This search looks for a mean nearest-neighbour distance of 2.123 Å, within 0.040 Å, among 12 crystals of space group P4/mmm. Each candidate is calculated in turn, using PBE in GPAW 26.7.0.

For all candidates, the mean atomic mass is known in advance:

```
candidate	mean atomic mass (u)
ZrTiPb2O6	64.95
NaBiTe2	121.79
In2CO	64.41
Cs2Sn2IBrCl4	85.18
Cs2AlAuI6	125.12
K2FeCuBr6	67.70
GaAlN2	31.18
ZrSn2PbO6	63.18
Sc2PCl3	37.87
Ta2Al5Cu	70.04
MgCuPBr	49.68
TaCo2Rh	100.43
```

For crystals of space group P4/mmm, earlier results link the two properties. Those with a higher mean atomic mass mostly have a larger mean nearest-neighbour distance. The next candidate is chosen on this basis.

The search begins with Sc2PCl3, which gives 2.538 Å. This is too high. So a crystal with a lower mean atomic mass is next: GaAlN2, with 31.18 u. It gives 2.097 Å. This crystal is the match. The search took two runs.